### Searching films with (10-10) faces for a given density of states near the Fermi level

The aim is to find, among 14 films with (10-10) faces, a crystal whose density of states near the Fermi level is 1.380 states/eV per atom to within 0.040 states/eV per atom. Candidates were calculated one after another using LDA in the unnamed plane-wave code.

The table below gives, for each candidate, the mean nearest-neighbour distance obtained in earlier calculations.

```
candidate        crystal structure                     film  mean nearest-neighbour distance (Å)
Ta3Nb2N5(10-10)                  –   7 Å, Nb at the surface                                 2.06
MnNiS2(10-10)                 R-3m                    3.8 Å                                 2.11
Ti(10-10)                        –  13 Å, Ti at the surface                                 2.63
TaN(10-10)                   P-62m                    7.4 Å                                 2.06
CoRe2W(10-10)                    –    9 Å, W at the surface                                 2.58
YTaC2(10-10)                  R-3m                    3.8 Å                                 1.95
Ti4Nb(10-10)                     –  13 Å, Nb at the surface                                 2.66
Cd3NiO4(10-10)                   –  12 Å, Ni at the surface                                 2.02
CoRe2Mo(10-10)                   –   9 Å, Mo at the surface                                 2.58
NbMnGe(10-10)                P-62m                    5.5 Å                                 2.48
Ti4Ta(10-10)                     –  13 Å, Ta at the surface                                 2.66
WMo2(10-10)              CdI2 type                   15.3 Å                                 2.61
TiFe2(10-10)              P6_3/mmc                   11.9 Å                                 2.38
Pd2Si(10-10)                 P-62m                   11.1 Å                                 2.39
```

Earlier results for films with (10-10) faces show that those with a larger mean nearest-neighbour distance mostly have a higher density of states near the Fermi level. This tendency guides the choice of the next candidate.

Starting with Pd2Si(10-10), the result is 0.254 states/eV per atom. As the result falls short of the target, the search moves to a larger mean nearest-neighbour distance. The next candidate, Ti4Nb(10-10) (2.66 Å), yields 1.411 states/eV per atom. The result falls within the tolerance, so this crystal is the one that was looked for, and the search ends after two runs.